# A prescribed strain normal to the plane for Pd3PtSiGe3 (Pm) and the biaxial strain in the (001) plane required to reach it

For Pd3PtSiGe3 (Pm), the biaxial strain in the (001) plane is sought at which the strain normal to the plane amounts to -2.083 %, with a tolerance of 0.200 %. Calculations with PBE in the unnamed plane-wave code serve to find it. The settings open to calculation are restricted to -2, -1, +1 and +2 %.

The starting point is -2 %, for which 2.228 % is found. The value obtained so far is too high. Since a crystal that is stretched in a plane usually gets thinner across it, the next run is made at -1 %, which gives 1.091 %.

A straight line drawn through the last two points meets the target at about +1.8 %. The next run is carried out at the nearest available setting, +2 %, with the result -2.126 %. Since this falls within the tolerance, the search is complete, three runs having been made.